Calculations with PBE+D3(BJ) in the unnamed code were made, one candidate at a time, to find which of 8 germanium-doped crystals reached a substitution energy of 0.4 eV, within 0.1 eV.

Values of the distance to the site's neighbours for all candidates came from earlier calculations and are shown below.

| candidate | crystal structure | defect | mean distance to neighbours (Å) |
|---|---|---|---|
| As | Cmce | Ge-doped, cell of 24 atoms | 2.5280 |
| GaS | R-3m | Ge-doped, +2.4% biaxial strain in the (0001) plane, cell of 28 atoms | 2.4801 |
| BiSbTe2Se | Cm | Ge-doped, cell of 30 atoms | 2.9608 |
| AsPO4 | Pnma | Ge-doped, cell of 48 atoms | 1.7673 |
| Ga8Se7S | Cm | Ge-doped, cell of 32 atoms | 2.5026 |
| As2Te3 | C2/m | Ge-doped, cell of 30 atoms | 2.8863 |
| Al8Se5S3 | Pm | Ge-doped, cell of 32 atoms | 2.4956 |
| Al4Se3S | P3m1 | Ge-doped, cell of 32 atoms | 2.4981 |

Earlier results for germanium-doped crystals showed that those with a larger distance to the site's neighbours mostly had a lower substitution energy, and this guided the choice of candidates.

The search began with Ge-doped Al8Se5S3, which gave 1.6 eV. The result was too high. A candidate with a larger distance to the site's neighbours was therefore chosen, Ge-doped As2Te3 at 2.8863 Å, and it gave 0.1 eV. The value fell short of the target, and Ge-doped As, whose distance to the site's neighbours of 2.5280 Å was smaller, was calculated next. It gave 0.4 eV. The search therefore ended with this crystal, which came within the tolerance of the target.